For RhSb3 (Im-3), I want the biaxial strain in the (001) plane that puts the volume per atom at 24.313 Å³, within 0.080 Å³. The runs use LDA in VASP 6.6.1. The available settings are -2.4, -1.2, 0, +1.2 and +2.4 %, and I have no runs between them.

I start at -2.4 %, which gives 23.519 Å³. The value so far is too low. Since stretching a crystal usually gives it more volume, I moved to -1.2 %, which gave 23.923 Å³. The last two runs, joined by a straight line, point to about 0.0 %. I take 0 % as the nearest setting and obtain 24.336 Å³. This result is within the tolerance, which ends the search after three runs.